The question addressed is at which share of Si replaced by Ge the shear modulus of ZrHfCo4Si4 (Cmmm) reaches 73.04 GPa, within 1.00 GPa. This is answered by MACE-MPA-0 calculations in MACE. Calculations can be carried out only at the following settings: 25, 50, 75 and 100 %.

A first run was made at 50 %, giving 80.35 GPa.

This value is too high, and from a single run the direction of the correction cannot be told, so a second run was made at 25 %. It gave 91.26 GPa.

Drawing a straight line through the last two results gives about 67 % for the target. At 75 %, the nearest setting available, 73.66 GPa was found.

The value is accepted, since it falls within the tolerance of the target. The search ends after three runs.